# Finding a crystal with a chosen mean nearest-neighbour distance among crystals that contain indium

The aim is to find, among 15 crystals that contain indium, one whose mean nearest-neighbour distance comes to 2.521 Å, within 0.030 Å. I ran PBEsol+D3(BJ) in GPAW for one candidate at a time.

The table below gives the known mean atomic mass of every candidate.

| candidate | mean atomic mass (u) |
|---|---|
| Ga3InSb4 (P3m1) | 101.4 |
| GaIn3N4 (P3m1) | 58.8 |
| In2CdSnP4 (I-42m) | 73.1 |
| GaInO3 (R32) | 46.5 |
| AlInP2 (R3m) | 50.9 |
| Al2InAsP2 (I-4m2) | 50.9 |
| AlGaIn2P4 (P-42m) | 56.3 |
| AlGaIn2As4 (P-42m) | 78.3 |
| GaInAs2 (P3m1) | 83.6 |
| GaIn2As3 (P3m1) | 87.4 |
| InSb (wurtzite) | 118.3 |
| GaInP2 (P3m1) | 61.6 |
| InAg2Au (P-3m1) | 131.9 |
| NaInF4 (R-3m) | 35.6 |
| Ga2InN3 (P3m1) | 49.4 |

I chose candidates using a trend from earlier results for crystals that contain indium. Within this group, a higher mean atomic mass is mostly accompanied by a larger mean nearest-neighbour distance.

I started with GaInAs2, whose mean nearest-neighbour distance came out as 2.486 Å.

The value lies below the target, so I went on to GaIn2As3, whose mean atomic mass is higher (87.4 u). It gave 2.523 Å.

That matches the target of 2.521 Å within the tolerance, which makes this crystal the one sought. The search took two runs.